Screening crystals that contain cadmium for a desired effective hole mass

The aim is to find, among 9 crystals that contain cadmium, one with an effective hole mass of 0.30 mₑ within 0.01 mₑ. Candidates are calculated one at a time with PBE+D4 in VASP. The structures used were those relaxed previously with PBE, a separate method. For each candidate, previous calculations provide the band gap, as shown below.

| candidate | band gap (eV) |
|---|---|
| Cd8Te6SeS (Pmm2) | 0.46 |
| Cd4B3SbO10 (Cm) | 1.75 |
| MgCdSeS (P3m1) | 1.20 |
| Zn2CdHgS4 (P3m1) | 0.65 |
| MgZn3CdO5 (Cm) | 0.75 |
| Zn4CdO5 (Cm) | 0.32 |
| CaZnCd2O4 (Pm) | 0.73 |
| MgZnCd2O4 (Pm) | 0.54 |
| MgZn2Cd3S6 (P3m1) | 1.37 |

Among crystals that contain cadmium, a larger band gap has in earlier results mostly gone with a larger effective hole mass. The search makes use of this.

For the first candidate, MgZn3CdO5, the effective hole mass is found to be 0.50 mₑ. The value lies above the target. The next candidate has a smaller band gap: Zn2CdHgS4, at 0.65 eV, which gives 0.30 mₑ. This crystal is the one sought, and the search ends here.